Runs with PBE in VASP 6.6.1 search for the biaxial strain in its plane that brings the mean nearest-neighbour distance of ZnPbSe2 (single layer) to 2.67 Å, within 0.01 Å. Runs are possible only at 0, +1.5, +3 and +4.5 %.

At 0 %, the first result is 2.61 Å. Because stretching a crystal usually moves its atoms apart, a value that is too low calls for a move toward +3 %. There the result is 2.65 Å.

A straight line through the last two runs reaches the target near +4.5 %. The nearest available setting is +4.5 %, which gives 2.67 Å. Here the search ends, since the result is within the tolerance.